## Search over biaxial strain in the (0001) plane for a target density of Mg2ZnO3 (P-3m1)

At which biaxial strain in the (0001) plane does the density of Mg2ZnO3 (P-3m1) come to 4.678 g/cm³? The tolerance is 0.010 g/cm³. Runs are done with PET-OMAD-S+D3(BJ) in UPET. The choice is limited to -1.2, 0, +1.2 and +2.4 %. Runs at other settings are not possible.

The search starts at 0 %, which gives 4.838 g/cm³. The value so far is too high. It is known that stretching a crystal usually lowers its density. So the next setting is +1.2 %. It gives 4.756 g/cm³.

By a straight line through the last two results, the target lies near +2.3 %. +2.4 % is the closest setting available. It yields 4.676 g/cm³. This is close enough. The search is complete after three runs.

Here are the runs, in the order in which they were done.

| strain (%) | density (g/cm³) |
|---|---|
| 0 | 4.838 |
| 1.2 | 4.756 |
| 2.4 | 4.676 |